The question here is at which pressure the mean nearest-neighbour distance of TaVSi2 (Pmmm) reaches 2.487 Å, within 0.002 Å. We answer it with PET-OMAD-S calculations in UPET 0.3.1. We were able to run the calculations at 0, 5, 10 and 20 GPa, and at no other settings.

The initial setting is 0 GPa, and it gives 2.537 Å. With the value too high, the choice of the next setting follows from the fact that pressure usually brings the atoms closer together. Accordingly, 5 GPa is tried next, and it yields 2.522 Å.

Based on a linear estimate through the last two runs, the target should lie at about 16.7 GPa. At 20 GPa, the nearest available setting, the result is 2.487 Å. The search is therefore complete after three runs.